## Dependence of the transverse strain of InCuSn2O6 (R3) on strain along [11-20] under uniaxial stress

Calculations with MACE-MPA-0 in MACE 0.3.16 are used to identify the strain along [11-20] under uniaxial stress that brings the transverse strain of InCuSn2O6 (R3) to 0.4 %, within 0.1 %. Only the settings -2, -1, +1 and +2 % are accessible to calculation.

The starting point is -2 %, which gives 0.8 %.

It is known that a crystal that is stretched in one direction usually shrinks across it. As the value at this stage is too high, the search proceeds to +1 %, which gives -0.4 %.

According to a linear estimate from the last two runs, the target lies at about -1.0 %. The calculation is carried out at -1 %, the nearest available setting, and produces 0.4 %.

This value lies within the tolerance, and the search concludes.